We are looking for a bulk modulus of 124.95 GPa, within 6.00 GPa, among 14 crystals of space group C2/m. The bulk modulus is calculated for one crystal at a time, with SevenNet-l3i5+D3(BJ) in SevenNet 0.13.0. We start from the formation energy of the candidates, which earlier calculations provide:

| candidate | formation energy (eV/atom) |
|---|---|
| Na2HfZnO4 | -2.37 |
| HfZnO3 | -2.68 |
| Li2YBiS4 | -1.43 |
| Cd3Bi2S2Cl8 | -0.99 |
| Y6TaNbO14 | -3.40 |
| YInN2 | -0.88 |
| Sb2TeSe4 | -0.11 |
| SbAsTe2S | -0.14 |
| ScInN2 | -0.96 |
| Al4GeO8 | -2.77 |
| LaMg2TaO6 | -2.89 |
| Hg3Bi2S2Cl8 | -0.85 |
| Zn3Bi2S2Cl8 | -0.98 |
| PtSn2Se2S4 | -0.46 |

This trend holds for crystals of space group C2/m in earlier results: a higher formation energy mostly comes with a lower bulk modulus. It helps us decide which candidate to try.

Our first calculation is for Al4GeO8, and it gives a bulk modulus of 172.77 GPa.

Since the result exceeds the target, the next candidate has a higher formation energy. This is Na2HfZnO4 (-2.37 eV/atom), which gives 111.82 GPa.

The last two results define a straight line that meets the target at a formation energy of around -2.46 eV/atom. The nearest remaining crystal is HfZnO3 (-2.68 eV/atom), which gives 128.07 GPa.

This is within the tolerance. The answer is HfZnO3, with 128.07 GPa, found after three runs.